Target: minimum direct gap of 1.09 eV, tolerance 0.09 eV, among 10 crystals of four elements. Minimum direct gap is computed per candidate, using SCAN in GPAW. Before this step, each structure was relaxed with r2SCAN. Mean atomic mass is already known for all candidates:

| candidate | mean atomic mass (u) |
|---|---|
| K2NaRhF6 (Fm-3m) | 32 |
| ScAl2B5As8 (Cm) | 47 |
| Li2GaInS4 (I-4) | 41 |
| SiGe2SnO8 (Imm2) | 35 |
| Na2GaInS4 (I-4) | 45 |
| K2GaInS4 (I-4) | 49 |
| ZnInNO (Pmc2_1) | 53 |
| NaTl2RhF6 (Fm-3m) | 65 |
| GaInAg2S4 (I-4) | 66 |
| CsMg4AsN2 (P4/mmm) | 42 |

For crystals of four elements, a higher mean atomic mass has mostly gone with a smaller minimum direct gap in earlier results. That trend steers the selection.

First candidate: K2GaInS4. Minimum direct gap: 2.69 eV.

The result is above target, so GaInAg2S4, with a higher mean atomic mass of 66 u, is next. It gives 1.07 eV.

The result is close enough to 1.09 eV, so this crystal is the one. Search finished.